## Screening crystals of four elements for a target maximum zone-centre phonon frequency without LO shift

The task is to find, among 12 crystals of four elements, a crystal whose maximum zone-centre phonon frequency without LO shift is 263.84 cm⁻¹ to within 10.00 cm⁻¹. The maximum zone-centre phonon frequency without LO shift is computed with MACE-MPA-0 in MACE, one crystal after another. Before starting, it helps to collect what earlier calculations tell us about the volume per atom of each candidate:

| candidate | structure | volume per atom (Å³) |
|---|---|---|
| Ba3ZrNb2O9 | P-3m1 | 14.7 |
| Mg2Co3Ni3C2 | P-4m2 | 10.9 |
| SrCa2Cu3O6 | Cmmm | 12.6 |
| Y2ScAlO6 | P4/mmm | 11.6 |
| LaBeSbO | P4/nmm | 19.8 |
| Li2BiAsO6 | R3 | 11.4 |
| ZnPbSeS | R3m | 29.3 |
| Sc6ZnInC2 | P4/mmm | 18.3 |
| HfTiCrN3 | I4mm | 10.2 |
| Mg2HfSnO6 | R3 | 11.8 |
| HfTiTaO6 | Imm2 | 10.3 |
| NaLiMn2Se4 | Pm | 24.0 |

For crystals of four elements, earlier results suggest a simple rule: a larger volume per atom usually means a lower maximum zone-centre phonon frequency without LO shift. We let this rule steer the search.

Starting with Sc6ZnInC2, we find a maximum zone-centre phonon frequency without LO shift of 448.00 cm⁻¹. The value exceeds the target. Next is NaLiMn2Se4, with a larger volume per atom, namely 24.0 Å³. The calculation gives 315.08 cm⁻¹. The value exceeds the target, so ZnPbSeS, with a larger volume per atom of 29.3 Å³, comes next and gives 256.93 cm⁻¹. So this is the crystal we were looking for.